For ZrTi3Si2Ge2 (Pm), the in-plane stress should come to -4.1 GPa, within 0.4 GPa, and the task is to find the biaxial strain in the (010) plane that does this. Calculations are made with PBE in VASP. For reference, the settings that can be run are -1.6, -0.8, +0.8 and +1.6 %. Values in between cannot be computed directly.

At +0.8 % the result is 1.9 GPa. The value so far is too high. Since more stretching needs more tensile stress, the next run moves to -1.6 %, which gives -4.3 GPa.

This lies within the tolerance of the target, so the search ends here. By interpolation, the value would be exactly -4.1 GPa near -1.523 %.